Calculations with EAM in LAMMPS were used to find the biaxial strain in the (010) plane at which Fe3Ni3Pt2 (Pmmm) attains a density of 13.13 g/cm³, within 0.01 g/cm³. No settings other than -1, -0.5, 0, +0.5 and +1 % can be used in the calculations.

The search was begun at 0 %, where 13.06 g/cm³ was obtained.

The result up to this point was too low. This, together with the fact that stretching a crystal usually lowers its density, led to −0.5 % being calculated next, and 13.10 g/cm³ was obtained.

A linear estimate from the last two runs places the target near −0.88 %. The run was made at −1 %, the closest setting available, and gave 13.13 g/cm³.

This lies within the tolerance, and the search was ended after three runs.